The target is a band gap of 1.906 eV, within 0.200 eV, among 10 crystals that contain magnesium. Each candidate's band gap is calculated in turn with rSCAN in VASP 6.6.1. Below is the volume per atom of each candidate, taken from earlier calculations.

```
candidate,volume per atom (Å³)
MgSiAs2 (R-3m),18.740
MgCO3 (R-3c),9.166
Mg3SeS2 (P3m1),23.659
LaMg (CsCl type),31.321
MgSiP2 (I-42d),20.718
CaMgPb2P4 (I-4),28.611
MgAl2O4 (spinel),9.363
MgTe2 (P6_3/mmc),32.980
Mg2Ge2SeC2S (Fmm2),17.386
Mg3Sb2 (P-3m1),26.192
```

Earlier results for crystals that contain magnesium show that those with a larger volume per atom mostly have a smaller band gap. I used this to choose the candidates.

First candidate: LaMg, giving 0.000 eV.

Below the target. Mg3SeS2 has a smaller volume per atom, 23.659 Å³, and gives 3.381 eV.

A linear estimate through the last two results puts the volume per atom at about 27.002 Å³. The nearest remaining crystal, Mg3Sb2 at 26.192 Å³, gives 0.495 eV.

After three runs, I have stopped the search with nothing found. The results and the search rule put the volume per atom of the wanted crystal between 23.659 Å³ and 26.192 Å³, with 1.906 eV as the aim, but no candidate left untried lies in that interval. The closest was Mg3Sb2, with 0.495 eV.